### Selecting among crystals of three elements by longitudinal speed of sound

Among 9 crystals of three elements, we seek one with a longitudinal speed of sound of 6.488 km/s, allowing a deviation of 0.100 km/s. Each candidate is calculated separately with PBE, using VASP 6.6.1.

Each candidate's mean atomic mass was already known, and these values are collected below.

```
candidate  structure  mean atomic mass (u)
LaGaO3          R-3c                 51.33
Nb6BiSb         Pm-3                111.02
CaSnO3           R-3                 41.36
NbWMo2       Heusler                117.16
Al2FeCo      Heusler                 42.19
Yb4S3O         Pm-3m                100.55
Ga3BiAs2       I-4m2                 94.67
La2MgZn       P4/mmm                 91.88
Ba2SnO4         Pbam                 65.34
```

Since earlier results for crystals of three elements show that those with a higher mean atomic mass mostly have a lower longitudinal speed of sound, the mean atomic mass served as a guide in choosing the next candidate.

The first candidate is Yb4S3O, which gives 4.104 km/s. That result is too low, so the next candidate is a crystal with a lower mean atomic mass: Al2FeCo, whose mean atomic mass is 42.19 u. It gives 7.530 km/s. The last two results, joined by a straight line, point to a mean atomic mass of about 59.94 u. Since Ba2SnO4 comes nearest among those left, with 65.34 u, it is calculated next and gives 4.655 km/s. A straight line through the last two results puts the target at a mean atomic mass of about 50.58 u. Of the candidates left, LaGaO3 comes closest, with 51.33 u, and gives 6.112 km/s. For this search, the expected mean atomic mass lay between 42.19 u and 51.33 u, as indicated by the results so far and by the rule used to choose candidates. Since no untried candidate has a mean atomic mass in that window, the search was ended there. The closest value came from LaGaO3, at 6.112 km/s.